# Searching crystals of space group P-4m2 for a target density

Which of 11 crystals of space group P-4m2 has a density of 2.6 g/cm³, within 0.1 g/cm³? I calculate the density with PBEsol+D3 in SIESTA 5.4.2, one candidate at a time. For all candidates, the mean atomic mass is known in advance:

| candidate | mean atomic mass (u) |
|---|---|
| AlGa3Sb4 | 90 |
| Cd2SeS | 84 |
| AlBP2 | 25 |
| GaInAs2 | 84 |
| Li2MgZnAs2 | 42 |
| Li2CuAgS2 | 42 |
| Ga2SbP | 73 |
| AlInAs2 | 73 |
| AlGa3P4 | 45 |
| GaBN2 | 27 |
| Al2AsP | 40 |

In earlier results for crystals of space group P-4m2, the density mostly rises with the mean atomic mass, so a higher mean atomic mass points to a higher density. I picked candidates on that basis. Starting with AlGa3Sb4, I obtain a density of 5.2 g/cm³. Since the value is above the target, I choose GaBN2, whose mean atomic mass is lower at 27 u. Its result is 5.4 g/cm³. Contrary to the rule of thumb, GaBN2 took the value further from the target. The mean atomic mass clearly does not decide everything, and I go on. To bring the value down, I pick AlBP2, with a lower mean atomic mass (25 u), and get 2.6 g/cm³. The search ends with AlBP2, which gives 2.6 g/cm³, after three runs.